Search over biaxial strain in the (100) plane for SrAl4 (I4/mmm). Goal: maximum zone-centre phonon frequency without LO shift = 363.16 cm⁻¹ within 1.00 cm⁻¹. Runs: PBEsol, GPAW 26.7.0. Runs are available only at -0.8, 0, +0.8 and +1.6 %.

The first calculation, at 0 %, gives 372.73 cm⁻¹. Value too high. Probe at +1.6 % to find the direction: 354.51 cm⁻¹. From a linear fit to the last two runs, target near +0.84 %. Closest setting +0.8 % gives 363.61 cm⁻¹. At +0.8 %: 363.61 cm⁻¹. Meets 363.16 cm⁻¹. Search closed after three runs.